### Tuning the volume per atom of ZrMoS4 (Cmmm) by pressure

The task is to find the pressure at which ZrMoS4 (Cmmm) has a volume per atom of 20.596 Å³, within 0.030 Å³. The runs use r2SCAN in VASP. The set of possible settings is fixed. It consists of 0, 1, 2 and 3 GPa.

At 0 GPa, the first run gives 21.001 Å³. Because pressure lowers the volume per atom and the current value is too high, the next setting to try is 2 GPa. This yields 20.593 Å³. This lies within the tolerance. The search ends. By interpolation, the value would be exactly 20.596 Å³ at about 1.99 GPa.